This search covered 9 crystals of space group F-43m and sought a maximum zone-centre phonon frequency without LO shift of 353.87 cm⁻¹, within 10.00 cm⁻¹. Each candidate was calculated individually with PBEsol using SIESTA. The volume per atom of each candidate, known from earlier calculations, is listed below.

| candidate | volume per atom (Å³) |
|---|---|
| KGaHg2 | 23.326 |
| TlAgGeF6 | 17.162 |
| Li2AuBi | 18.972 |
| CsRbInAgI6 | 39.450 |
| ZnSeO4 | 16.327 |
| Li2AuSn | 16.886 |
| Li2AgSn | 17.101 |
| Li2CuSn | 15.141 |
| CsRbInAgCl6 | 27.538 |

Previous results on crystals of space group F-43m showed the volume per atom and the maximum zone-centre phonon frequency without LO shift mostly moving in opposite directions, those with a larger volume per atom having a lower maximum zone-centre phonon frequency without LO shift. This guided the search.

1. The calculation for ZnSeO4, the first candidate, yielded 824.24 cm⁻¹.
2. As the result was too high, CsRbInAgI6 followed, with a larger volume per atom of 39.450 Å³. It gave 142.79 cm⁻¹.
3. To raise the result, we selected KGaHg2, whose volume per atom of 23.326 Å³ was smaller, and obtained 184.77 cm⁻¹.
4. Since the value fell short of the target, the next candidate was chosen with a smaller volume per atom. The calculation for Li2AgSn (17.101 Å³) yielded 356.90 cm⁻¹.

This value fell within the tolerance, so the crystal was accepted and the search was concluded.